Which of 11 crystals that contain tin has a mean nearest-neighbour distance of 1.85 Å, within 0.04 Å? To answer this, rev-vdW-DF2 calculations in CP2K 2026.2 were run for one candidate at a time.

Known values of the mean atomic mass for the candidates were as follows.

\begin{tabular}{lr}
\hline
candidate & mean atomic mass (u) \\
\hline
SnPbAs2 (R3m) & 118.94 \\
Si3SnPbC3 (P3m1) & 55.77 \\
Si2SnO6 (C2) & 30.10 \\
NbSnSe3S (P3m1) & 80.10 \\
Pt2SiSn (Pmn2\_1) & 134.24 \\
Sn2SeS3 (Pm) & 68.76 \\
TiSnS4 (P2/m) & 49.14 \\
Sn4TeSe4S3 (P3m1) & 84.54 \\
SnPbTe2 (P4/mmm) & 145.28 \\
HfSnPb2O6 (P4mm) & 80.76 \\
Tl2SnAs2S6 (P-3) & 79.06 \\
\hline
\end{tabular}

Earlier results for crystals that contain tin showed that those with a higher mean atomic mass mostly had a larger mean nearest-neighbour distance. This trend guided the choice of candidates.

1. Candidate 1, SnPbAs2, gave a mean nearest-neighbour distance of 2.71 Å.
2. Since the value exceeded the target, TiSnS4 was chosen for its lower mean atomic mass of 49.14 u. Its result was 2.48 Å.
3. Too high. A lower mean atomic mass was sought, and Si2SnO6, at 30.10 u, gave 1.67 Å.

The search, aimed at 1.85 Å, stopped with no candidate left to try in the indicated range. The data collected and the rule guiding the search put the mean atomic mass of the wanted crystal between 30.10 u and 49.14 u. The closest value obtained was 1.67 Å, for Si2SnO6.